The task is to find, among 12 crystals with the spinel structure that contain oxygen, one whose density equals 4.490 g/cm³ within 0.100 g/cm³. Each candidate is calculated in turn with UPET at the PET-OMat-S level. The candidates are listed below together with their known mean atomic mass.

```
candidate  mean atomic mass (u)
CdCo2O4                      42
Mg2SiO4                      20
In2CdO4                      58
Mn2SiO4                      29
AlRu2O4                      42
ZrFe2O4                      38
Fe2SiO4                      29
ZnIn2O4                      51
Al2CuO4                      26
Mg2SnO4                      33
Ag2WO4                       66
Mg2GeO4                      26
```

Earlier results for crystals with the spinel structure that contain oxygen show that a higher mean atomic mass mostly goes with a higher density. This is used to guide the choice of candidates.

The first candidate is Fe2SiO4, and its density comes out as 4.693 g/cm³.

Since the result is too high, a lower mean atomic mass is required. The candidate Al2CuO4 (26 u) gives 4.441 g/cm³.

The target, 4.490 g/cm³, is met by this crystal, which is therefore the one sought.